Which of 12 crystals of three elements has a minimum direct gap of 1.092 eV, to within 0.100 eV? To answer this, the minimum direct gap is calculated candidate by candidate with PBE, using FLEUR MaX-R8.1. The crystal structures were taken from an earlier relaxation with PBEsol.

Already available for every candidate is the mean atomic mass, listed in the following table.

```
candidate,mean atomic mass (u)
ZrPdSn (half-Heusler),105
KScO2 (R-3m),29
Pb5TeS4 (I4/m),129
LuAl3N4 (P3m1),39
Al2InAs3 (P3m1),66
Cu4BrN (P-43m),58
GaBP2 (P-4m2),36
ZrNiGe (half-Heusler),74
NaMgF3 (Pnma),21
ZnHgS2 (P6_3mc),83
HfTiO4 (Cmmm),48
AgAuS (Cmcm),112
```

Among crystals of three elements, a higher mean atomic mass has in earlier results mostly gone together with a smaller minimum direct gap. The search uses this to decide which candidate to try.

As the first candidate we take AgAuS. Its minimum direct gap comes out at 0.413 eV. Because the last result is too low, we move to ZrPdSn, whose mean atomic mass of 105 u is lower. The calculation yields 1.027 eV. This lies within the tolerance around the target of 1.092 eV, so this crystal is the one sought, found after two runs.